This section searches for the biaxial strain in the (0001) plane that brings the mean nearest-neighbour distance of In4Sb2AsP (P3m1) to 2.6722 Å, within 0.0010 Å. All runs use MACE-MPA-0+D3(BJ) in MACE. We can only run the calculations at -2.25, -1.5, -0.75 and 0 %.

We begin with a run at 0 %, which gives 2.6767 Å.
The current value is too high, and stretching a crystal usually moves its atoms apart. The next setting is therefore -0.75 %. It returns 2.6695 Å.
The search ends here without a setting that works. Between -0.75 % and 0 % the result crosses 2.6722 Å, but both values fall outside the tolerance. Of the two, -0.75 % comes closest with 2.6695 Å. A straight line between them hits the target at roughly -0.47 %.